Among 13 crystals that contain bismuth, one with a volume per atom of 26.104 Å³ is wanted, to within 0.500 Å³. The volume per atom is obtained for each candidate in turn with PBE+D3(BJ), using VASP. Known values of mean atomic mass for the candidates are as follows.

| candidate | structure | mean atomic mass (u) |
|---|---|---|
| BiSbTe3 | P2/m | 142.7 |
| Bi2Te2S | R-3m | 141.0 |
| Bi4S4Br3Cl | Pm | 103.3 |
| InBi | P4/nmm | 161.9 |
| Ta3Bi3Te4Se2 | P3m1 | 153.2 |
| BiBr3 | C2/m | 112.2 |
| NaBiS2 | I4_1/amd | 74.0 |
| YBiI6 | R3 | 132.4 |
| InBi2SbTe6 | Cm | 142.0 |
| BiSb3Se2S4 | Cm | 86.0 |
| Bi2As4Te8Se | Cm | 121.2 |
| VBiC2 | P3m1 | 71.0 |
| ScBiTeSe2 | R3m | 107.9 |

For crystals that contain bismuth, previous results indicate that the mean atomic mass and the volume per atom tend to rise together, a higher mean atomic mass mostly accompanying a larger volume per atom. The next candidate is chosen with this in mind.

The search starts with BiSbTe3, which gives 32.650 Å³.

This is too high, so the next candidate has a lower mean atomic mass: BiBr3, with 112.2 u. It gives 35.594 Å³.

With BiBr3 the result moves the wrong way, so the mean atomic mass is only a rough guide. The search continues from here. Since the result exceeds the target, VBiC2 is chosen next for its lower mean atomic mass of 71.0 u. Its value is 15.372 Å³.

On a straight line through the two latest results, the target corresponds to a mean atomic mass of about 92.9 u. Among the remaining candidates BiSb3Se2S4 is nearest, with 86.0 u. Its value is 24.915 Å³.

The result is below the target, which points to a crystal with a higher mean atomic mass. Bi4S4Br3Cl, whose mean atomic mass is 103.3 u, gives 26.441 Å³.

The crystal sought has therefore been found, after five runs.